The aim is to set the share of Nb replaced by Ti so that ZrNb3B8 (P6/mmm) reaches a lattice parameter a of 6.18 Å, to within 0.01 Å. Calculations with PBEsol in the unnamed plane-wave code are used for this. Bear in mind that the runs are limited to 0, 33.3, 66.7 and 100 %.

To begin, we take 66.7 %. This yields 6.15 Å. That is too low. One run cannot show which way to go, so we try a second setting, at 100 %. It gives 6.11 Å. On a straight line through the last two results, the target lies at about 42 %. At 33.3 %, the nearest available setting, we get 6.19 Å. The result falls within the tolerance. No further runs are needed.